**Searching crystals of space group Cmm2 for a target maximum zone-centre phonon frequency without LO shift**

Among 11 crystals of space group Cmm2, the question is which has a maximum zone-centre phonon frequency without LO shift of 689 cm⁻¹, within 20 cm⁻¹. To answer it, candidates are calculated in turn with PET-MAD-S 1.6 in UPET. The table below lists the mean nearest-neighbour distance of each candidate, taken from earlier calculations.

| candidate | mean nearest-neighbour distance (Å) |
|---|---|
| Zn3Cd3C2S2 | 2.235 |
| Ir2RuWO8 | 1.954 |
| NaYAu5Ir5 | 2.693 |
| WSiGe2O8 | 1.843 |
| TiGe2SnO8 | 1.907 |
| NaYCu5Ir5 | 2.539 |
| Sc3In5N8 | 2.134 |
| NaYAg5Ir5 | 2.667 |
| Zr3Ge2PbC2 | 2.271 |
| Mg5Cd3S8 | 2.468 |
| NbWMo2 | 2.732 |

To choose among the candidates, we use what earlier results for crystals of space group Cmm2 show: a larger mean nearest-neighbour distance mostly comes with a lower maximum zone-centre phonon frequency without LO shift.

First calculated is NaYAg5Ir5, and the result is 264 cm⁻¹.

The value is too low. A smaller mean nearest-neighbour distance should help, so Sc3In5N8 (2.134 Å) is next. Its result is 620 cm⁻¹.

Joining the last two results by a straight line, the target falls at a mean nearest-neighbour distance of roughly 2.031 Å. Among those left, Ir2RuWO8 with 1.954 Å is nearest, and its result is 747 cm⁻¹.

The search stops here without a result. Applied to the results so far, the rule used in this search narrows the mean nearest-neighbour distance of the wanted crystal to the interval from 1.954 Å to 2.134 Å. No untried candidate lies in that interval. The closest computed value is 747 cm⁻¹, which is that of Ir2RuWO8.